At which biaxial strain in the (100) plane does the strain normal to the plane of Mg2AlCuSe4 (I-42m) come to 3.64 %, within 0.40 %? Calculations with HSE06 in the unnamed code answer this. Only the settings -3, -1.5, +1.5 and +3 % are available for this search.

At -1.5 %, the first calculation gives 1.91 %.

So far the result is too low, and a crystal that is stretched in a plane usually gets thinner across it. The next run therefore uses -3 % and yields 3.78 %. This lies within the tolerance, so the search stops here.